## Screening crystals that contain zinc by effective electron mass

Which of 13 crystals that contain zinc has an effective electron mass of 0.62 mₑ, within 0.02 mₑ? To answer this, we calculated the effective electron mass of the candidates one at a time, with PBEsol in Quantum ESPRESSO. For each of the candidates, the band gap is available from previous calculations, as shown below.

```
candidate          band gap (eV)
ZrHf3Zn4O12 (R3)             3.6
HfZn2SiO6 (R3)               3.5
BaZn2P2 (P-3m1)              0.5
TiZnN2 (I-42d)               1.6
Mg2ZnCdO4 (P4mm)             0.6
ZrZnO3 (R3c)                 3.7
ZnCd3TeSe3 (P3m1)            0.5
Ca2ZnF6 (Immm)               5.2
ZnCdSe2 (P3m1)               0.6
Zn7Se2S5 (I-4m2)             1.7
Sc3Zn2AlO8 (R-3m)            3.2
SrZnAsF (P4/nmm)             0.7
La4MgZnO8 (Cmmm)             1.4
```

The selection was guided by the trend seen earlier for crystals that contain zinc, in which a larger band gap mostly comes with a larger effective electron mass.

The search opened with BaZn2P2, which gave 0.34 mₑ.

The result was too low. We therefore chose a candidate with a larger band gap, HfZn2SiO6 with 3.5 eV, and obtained 0.36 mₑ.

That was lower than wanted, so the search continued with Ca2ZnF6, which has a larger band gap at 5.2 eV. Its result was 0.61 mₑ.

The search therefore stopped with this crystal as the one being looked for.